Selecting crystals of space group P3m1 by elastic constant C13

Among 16 crystals of space group P3m1, the target is an elastic constant C13 of 77.40 GPa to within 7.00 GPa. Calculations use MACE-MPA-0 in MACE 0.3.16 and treat one candidate at a time. Earlier calculations give the volume per atom of each candidate, listed below.

```
candidate  volume per atom (Å³)
NiRhRu2                    13.3
ZrHf2TaN4                  11.5
CoCuAu                     14.0
TaAlN2                     11.8
MgCd3Te4                   36.3
NbSi4C5                    11.4
NbMoSi                     16.1
HfCr5CN5                    8.9
AlCuPt                     14.3
TaNbCrC3                   10.4
Al3SbAsP                   24.2
MgZnHgO3                   14.1
Ga2BiAs                    28.6
CoPtSi                     13.5
YZr2Ti                     23.6
GaBAsN                     13.2
```

Among crystals of space group P3m1, a larger volume per atom has mostly gone with a lower elastic constant C13 in earlier results, and the search uses this as a guide. The search begins with ZrHf2TaN4, which gives 170.70 GPa. To bring the value down, YZr2Ti is chosen for its larger volume per atom of 23.6 Å³. It yields 42.52 GPa. Since the value is below the target, the next candidate has a smaller volume per atom: NbMoSi at 16.1 Å³, giving 142.57 GPa. After three runs, the search ends without a match. The results and the guiding rule place the required volume per atom between 16.1 Å³ and 23.6 Å³, but no untried candidate falls in that interval. The nearest value came from YZr2Ti, with 42.52 GPa.